We look for the pressure at which ZnS (zinc blende) has a band gap of 2.399 eV. A deviation of up to 0.020 eV is accepted. Each run is a PBE calculation with VASP. Only the settings 0, 2.5, 5, 7.5 and 10 GPa are available for runs.

Starting point: 0 GPa. This gives 2.016 eV. The opening run used one end of the settings. Its value is below what we want. Only the settings on one side can help now. With 5 GPa, the result is 2.290 eV. From a linear estimate, the target lies at about 7.0 GPa. We pick 7.5 GPa, the nearest available setting, and get 2.407 eV. That is within the tolerance of the target. The search ends here.